Calculations with MACE-MPA-0+D3(BJ) in MACE 0.3.16, done for one candidate at a time, are used to find which of 12 crystals of space group Cm has a bulk modulus of 212 GPa, within 5 GPa. Listed below is the volume per atom for each candidate, as found in earlier calculations.

| candidate | volume per atom (Å³) |
|---|---|
| Si7SnC8 | 10.955 |
| Ga3InTe2SeS | 27.878 |
| Ba2ZrHf3Sn2O12 | 14.717 |
| Al6GaP7 | 20.162 |
| TaNb3Sb4 | 20.848 |
| MgBeCd2Te4 | 30.984 |
| Hg7Te5Se2 | 33.729 |
| BiSb3S6 | 24.244 |
| Li4Sn2S5O | 19.522 |
| Sc2SiSnO7 | 12.999 |
| HfIn2GeO7 | 14.329 |
| Zn5Te3Se2 | 26.075 |

Guiding the choice is a trend seen in earlier results for crystals of space group Cm: a larger volume per atom mostly goes with a lower bulk modulus.

The search begins with BiSb3S6, which gives 31 GPa.

This is too low, so a crystal with a smaller volume per atom comes next: Si7SnC8, whose volume per atom is 10.955 Å³. It gives 211 GPa.

This is the crystal that was looked for, and the search ends here.